Question: which of 13 crystals of space group R3m that contain nitrogen has a density of states near the Fermi level of 0.12 states/eV per atom, within 0.01 states/eV per atom? The density of states near the Fermi level is calculated with r2SCAN in the unnamed plane-wave code, one candidate at a time. The atomic positions and cells were relaxed with PBEsol before this step.

The mean atomic mass of each candidate is already known:

```
candidate,mean atomic mass (u)
Ga4As2PN,59.2
HfVN2,64.4
Ti2VMo2N5,40.9
AlGa4P2N3,41.0
ZrTi2NbN4,42.0
Ga2AsN,57.1
TiCrCN,31.5
Ti3NbCN3,36.3
HfMo2Si2N5,49.7
VMo2Si2N5,36.9
HfTi2Cr2N5,44.8
Zr2Hf2CN3,74.2
In5As3N2,82.7
```

In crystals of space group R3m that contain nitrogen, the density of states near the Fermi level is mostly lower where the mean atomic mass is higher. Earlier results show this, and we use it to choose. First candidate: TiCrCN, giving 0.40 states/eV per atom. The result is above the target. So the next pick is Ga4As2PN, with a higher mean atomic mass of 59.2 u. It gives 0.06 states/eV per atom. By a linear estimate the target lies at a mean atomic mass near 54.3 u. Among those left, Ga2AsN is closest (57.1 u). Its result: 0.11 states/eV per atom. The tolerance is met, so this is the crystal we wanted.